Setting the biaxial strain in the (0001) plane to obtain a target minimum optical phonon frequency for SiO2 (P3_221)

Our question concerns SiO2 (P3_221): what biaxial strain in the (0001) plane brings its minimum optical phonon frequency to 118.9 cm⁻¹, give or take 1.0 cm⁻¹? To find out, we run PBE calculations in VASP. The calculations in this exercise can only be run at the following settings: -2.4, -1.2, 0 and +1.2 %.

At 0 %, where we start, the calculation gives 112.5 cm⁻¹. This is too low, and from a single run we cannot tell which way to go, so we make a second run at −2.4 %. It gives 126.4 cm⁻¹.

If we draw a straight line through the two most recent results, it meets the target near −1.1 %. We therefore run at −1.2 %, the closest setting we can use, and get 119.0 cm⁻¹. This lies within the tolerance of the target, so the search ends here.